### Which of the crystals that contain palladium reaches the wanted maximum zone-centre phonon frequency without LO shift

This workflow searches 9 crystals that contain palladium for one whose maximum zone-centre phonon frequency without LO shift equals 461.0 cm⁻¹ to within 8.0 cm⁻¹, calculating candidates one after another with PET-OMat-S in UPET.

The following table gives the mean nearest-neighbour distance of the candidates, taken from calculations made earlier.

```
candidate          mean nearest-neighbour distance (Å)
Cd3Pd3Sb2 (Pm)                                  2.7751
LaAl3Pd2 (P6/mmm)                               2.7472
FeCoPd2 (Pmmm)                                  2.6682
Ni6PdPt (P4/mmm)                                2.5721
FeCo6Pd (Pmm2)                                  2.4666
Au3Pd3Sn2 (Pm)                                  2.7667
CoNi4Pd5 (P-6m2)                                2.6258
PdPt3 (Pmmm)                                    2.7972
Ag2PdO2 (Immm)                                  2.1353
```

Earlier results for crystals that contain palladium indicate that a larger mean nearest-neighbour distance mostly goes with a lower maximum zone-centre phonon frequency without LO shift, and the workflow uses this to choose among the candidates.

1. The first calculation, for PdPt3, yields 192.1 cm⁻¹.
2. With the last result too low, Ag2PdO2 is chosen next for its smaller mean nearest-neighbour distance of 2.1353 Å. Its calculation gives 461.3 cm⁻¹.

The result matches the target of 461.0 cm⁻¹ within the tolerance, so the search stops with this crystal.